Among 14 crystals of space group Amm2, we seek one whose lattice thermal conductivity at 300 K is 27.3 W/(m K) within 1.0 W/(m K), calculating candidates one by one with r2SCAN in the unnamed plane-wave code.

The mean atomic mass of each candidate is already known and listed below.

<table>
<tr><th>candidate</th><th>mean atomic mass (u)</th></tr>
<tr><td>Al2Ga2SbP3</td><td>51.01</td></tr>
<tr><td>Al2In2As3P</td><td>67.42</td></tr>
<tr><td>Al4Sb3As</td><td>68.52</td></tr>
<tr><td>Ga3AlAs4</td><td>66.98</td></tr>
<tr><td>AlGa3P4</td><td>45.01</td></tr>
<tr><td>Al2In2SbP3</td><td>62.29</td></tr>
<tr><td>Al3InSb4</td><td>85.35</td></tr>
<tr><td>In4SbAs3</td><td>100.73</td></tr>
<tr><td>Ga4SbAs3</td><td>78.18</td></tr>
<tr><td>Al2In2BiP3</td><td>73.19</td></tr>
<tr><td>Al2In2AsP3</td><td>56.43</td></tr>
<tr><td>AlGa3Sb4</td><td>90.40</td></tr>
<tr><td>AlGa2InAs4</td><td>72.62</td></tr>
<tr><td>Al4SbAs3</td><td>56.81</td></tr>
</table>

Among crystals of space group Amm2, a higher mean atomic mass mostly goes with a lower lattice thermal conductivity at 300 K, according to earlier results. The search uses this trend to pick the next candidate. The search opens with Al3InSb4, at 22.1 W/(m K). Since the result falls short of the target, the next choice is Ga4SbAs3, whose mean atomic mass of 78.18 u is lower. It yields 25.3 W/(m K). A linear estimate from the last two results places the target near a mean atomic mass of 73.70 u. The closest remaining candidate is Al2In2BiP3 (73.19 u), which yields 12.4 W/(m K). Against the rule of thumb, the value for Al2In2BiP3 is further from the target than before. The mean atomic mass is therefore not all that counts, and further candidates follow. The next candidate, Al2In2AsP3, has a lower mean atomic mass of 56.43 u, chosen because the last result was too low. Its result is 28.3 W/(m K). This crystal is the one sought, which ends the search after four runs.